# Finding the biaxial strain in the (0001) plane that gives HfS2 (CdI2 type) a target band gap

Goal: the biaxial strain in the (0001) plane at which HfS2 (CdI2 type) has a band gap of 0.528 eV, within 0.010 eV. Calculations with LDA in Elk 10.4.9. Geometries come from an earlier relaxation with PBE+D3(BJ). Settings other than -2, -1, 0, +1 and +2 % cannot be run.

Start at -1 %, giving 0.613 eV. Too high. A second run at +1 % shows which way to go. It gives 0.733 eV. A straight line through the last two runs reaches the target near -2.4 %. The nearest available setting is -2 %, which gives 0.534 eV. The target of 0.528 eV is met within tolerance, so the search stops here.

The table lists each run in sequence.

```
strain (%),band gap (eV)
-1,0.613
1,0.733
-2,0.534
```